Searching among crystals of the CdI2 type for a target density of states near the Fermi level

Here the question was which of 17 crystals of the CdI2 type reaches a density of states near the Fermi level of 0.51 states/eV per atom, to within 0.02 states/eV per atom. The candidates were done one after another with PBEsol in VASP. Earlier calculations give the volume per atom for every candidate, listed here:

| candidate | volume per atom (Å³) |
|---|---|
| Zr2C | 16.914 |
| MgAl2 | 18.132 |
| Ti2C | 12.949 |
| TaW2 | 16.230 |
| In2Au | 22.454 |
| PtTe2 | 24.269 |
| In2F | 20.036 |
| Ga2Cu | 14.744 |
| Nb2Mo | 16.621 |
| Mg2Pb | 24.897 |
| Al2Mo | 14.864 |
| AsTe2 | 27.055 |
| CoGe2 | 14.141 |
| Nb2Si | 17.209 |
| W2Mo | 15.606 |
| CoRu2 | 12.446 |
| Ag2O | 13.674 |

Earlier results for crystals of the CdI2 type show that those with a larger volume per atom mostly have a lower density of states near the Fermi level. That gives a sensible way to choose which candidate to try. For the first run I took In2Au, and the result is 0.35 states/eV per atom. The value is too low. Going to a smaller volume per atom leads to In2F at 20.036 Å³, which gives 0.26 states/eV per atom. The rule of thumb did not hold for In2F, whose value moved away from the target. The volume per atom is only part of the picture, and the search goes on. Since the value falls short, the next candidate is TaW2, whose volume per atom of 16.230 Å³ is smaller. The result is 0.43 states/eV per atom. Drawing a straight line through the last two points, the target should lie near a volume per atom of 14.439 Å³. The closest remaining candidate is CoGe2 at 14.141 Å³, which gives 0.65 states/eV per atom. A straight line through the last two results puts the target at a volume per atom of about 15.470 Å³. Of the crystals left, W2Mo comes nearest (15.606 Å³), and it gives 0.50 states/eV per atom. This is close enough to the target of 0.51 states/eV per atom, so the search ends here, after five runs.